Here we look for a strain along [111] under uniaxial stress that brings the transverse strain of SrTiO3 (cubic perovskite) to -0.365 %. The tolerance is 0.040 %. The runs use PET-OMAD-S in UPET 0.3.1. Keep the available settings in mind. They are -1.6, -0.8, +0.8 and +1.6 %, and nothing in between.

The first run, at +0.8 %, gives -0.188 %. With the value too high, we look to what we know: a crystal that is stretched in one direction usually shrinks across it. This points to +1.6 %, which gives -0.374 %.

That is within the tolerance, so the search stops here. If we interpolate between the runs, the value hits exactly -0.365 % at about +1.561 %.